Which of 10 crystals that contain copper has a mean nearest-neighbour distance of 2.58 Å, within 0.02 Å? Candidates are calculated one after another with PBE in GPAW 26.7.0.

For each candidate, the known mean atomic mass is given in the following table.

| candidate | mean atomic mass (u) |
|---|---|
| InCuTe2 (I-42d) | 108.39 |
| ZnCuS2 (Pmc2_1) | 48.26 |
| CuAg2Sn (P3m1) | 99.50 |
| ZnCuPd2Ir4B4 (P1) | 96.16 |
| LiCu2 (P6/mmm) | 44.68 |
| In3CuAg2Sn2 (Pm) | 107.65 |
| Ti2CuS4 (spinel) | 41.07 |
| AlCu (P-1) | 45.26 |
| Ga2Cu9Au (P3m1) | 75.69 |
| NiCu2Pt (P3m1) | 95.22 |

In choosing among the candidates, use is made of the observation that, for crystals that contain copper, a higher mean atomic mass mostly goes with a larger mean nearest-neighbour distance.

Ti2CuS4 is calculated first, giving 2.32 Å.

Since the value is too low, Ga2Cu9Au is calculated next for its higher mean atomic mass of 75.69 u. The result is 2.59 Å.

The search among the crystals ends here, since this one fulfils the condition.